We want the lattice parameter a of In2CdO4 (spinel) to come to 8.91 Å, give or take 0.04 Å, and we look for the share of In replaced by Al that does this. Each run is a PBE calculation in VASP 6.6.1. Only 0, 25, 50, 75 and 100 % can be chosen as settings for a run.

The first run, at 100 %, gives 8.48 Å. The first run used a setting at one end of the range, and its value came out too low. That leaves only settings on one side, so the next run uses 75 %, which gives 8.68 Å.

The linear estimate from the two latest results is about 46 %. The closest setting to that is 50 %, which gives 8.90 Å. With this, we are within the tolerance of the target, and no further runs are needed.